Which biaxial strain in the (001) plane gives Rh (fcc) a Drude plasma energy of 10.368 eV, within 0.010 eV? Each run is a PBEsol calculation in the unnamed code. Only the settings -1.6, -0.8, 0, +0.8 and +1.6 % are open for runs.

At 0 % the calculation gives 10.204 eV.

The value is below the target, and the direction is not yet known. Second run at -1.6 % gives 10.371 eV.

This meets the target within the tolerance, and no further runs are needed.